The search covers 8 films that contain gallium, with a target surface energy of 0.594 J/m² and a tolerance of 0.040 J/m². Calculations are made with PBEsol in VASP, one candidate at a time.

From previous calculations, the mean nearest-neighbour distance is available for each candidate. These values are given below.

```
candidate            crystal structure    film  mean nearest-neighbour distance (Å)
AlGaInP3(11-20)                   P3m1   4.0 Å                                 2.33
AlGa3Sb4(010)                       Cm  10.8 Å                                 2.64
Ga3Sb2P(100)                      Imm2   8.3 Å                                 2.44
Al5GaN6(10-10)                    P31m   4.7 Å                                 1.83
GaAlAs2(11-20)                     R3m  10.0 Å                                 2.44
Sc2AlGaN4(11-20)                  P3m1   8.3 Å                                 1.94
Ga2InAs3(010)                   Cmc2_1  10.6 Å                                 2.46
Al3Ga2Sb2As3(11-20)                R3m   6.2 Å                                 2.51
```

Among films that contain gallium, a larger mean nearest-neighbour distance has mostly been found together with a lower surface energy in earlier calculations, and the search is guided accordingly.

A surface energy of 1.536 J/m² is obtained for Sc2AlGaN4(11-20), the first candidate.

Since the value is too high, AlGaInP3(11-20) is calculated next for its larger mean nearest-neighbour distance of 2.33 Å. The result is 0.650 J/m².

The result is too high. Ga3Sb2P(100), whose mean nearest-neighbour distance is larger at 2.44 Å, follows and gives 0.586 J/m².

This crystal is therefore the one that was sought, and the search ends.